### A screen of crystals that contain lead by elastic constant C11

Among 11 crystals that contain lead, the search looks for one with an elastic constant C11 of 138.7 GPa (within 10.0 GPa). Each candidate is calculated separately with r2SCAN in the unnamed plane-wave code. Listed below is the formation energy for each candidate, known from calculations carried out earlier.

```
candidate                  formation energy (eV/atom)
PbZrO3 (cubic perovskite)                      -2.659
GeSnPb4 (P3m1)                                  0.190
GaPb2SbO6 (P4/mmm)                             -1.527
ThPb2 (P4/nmm)                                 -0.304
Sn3PbSe4 (Pm-3m)                               -0.465
CdPbAs2 (I-42d)                                -0.072
SrGe2PbO6 (P4/mmm)                             -1.956
GePb2C (P-4m2)                                  0.958
TaPbS2 (P6_3/mmc)                              -1.027
SnPbO3 (cubic perovskite)                      -1.546
HfTiPb2O6 (P4mm)                               -2.652
```

Within crystals that contain lead, previous results show an opposite trend between the two properties: as the formation energy increases, the elastic constant C11 mostly decreases. The next candidate is chosen with this in mind.

1. CdPbAs2 is calculated first, with a result of 65.8 GPa.
2. Too low, so the next choice is TaPbS2, whose formation energy is lower (-1.027 eV/atom). The result is 168.6 GPa.
3. By a linear estimate from the last two results, the target corresponds to a formation energy near -0.749 eV/atom. The closest remaining candidate is Sn3PbSe4 (-0.465 eV/atom), which yields 133.2 GPa.

This crystal meets the target of 138.7 GPa, which ends the search.